Targeting a given maximum zone-centre phonon frequency without LO shift within crystals of space group R3m

The question is which of 15 crystals of space group R3m has a maximum zone-centre phonon frequency without LO shift of 172.56 cm⁻¹, within 20.00 cm⁻¹. The maximum zone-centre phonon frequency without LO shift is calculated with PET-OMAD-S in UPET, one candidate at a time.

The table gives the known mean atomic mass of every candidate.

```
candidate    mean atomic mass (u)
ZnHg6Te6Se                 150.96
NbVBC                       41.67
Al2GaInP4                   45.30
GaIn4Sb5                   113.78
SiGe3                       61.49
GaBSb2                      81.01
Al2In2Sb3N                  82.86
Ga3In4As2P5                 69.51
CdSnBiSb                   140.47
LiSiGe                      35.88
Sc4ZnAs4S                   57.70
Zn3Cd3HgSe7                 91.91
BaSrPI                      95.71
GaAuNCl                     79.04
Al2Ga3Sb4As                 82.51
```

For crystals of space group R3m, earlier results link a higher mean atomic mass with a lower maximum zone-centre phonon frequency without LO shift in most cases, which indicates where to look next.

First, Al2GaInP4 is calculated, giving a maximum zone-centre phonon frequency without LO shift of 449.59 cm⁻¹. A value that is too high calls for a higher mean atomic mass, so Zn3Cd3HgSe7, whose mean atomic mass is 91.91 u, is calculated next, giving 227.70 cm⁻¹. From a linear estimate, the target should correspond to a mean atomic mass of about 103.49 u. Next is BaSrPI, whose mean atomic mass of 95.71 u is nearest to that, giving 210.58 cm⁻¹. Since the result exceeds the target, the next choice is GaIn4Sb5, whose mean atomic mass of 113.78 u is higher. It yields 200.75 cm⁻¹. The value is too high, which points to a higher mean atomic mass. The next candidate, CdSnBiSb at 140.47 u, gives 175.46 cm⁻¹. This crystal is the one sought, which ends the search after five runs.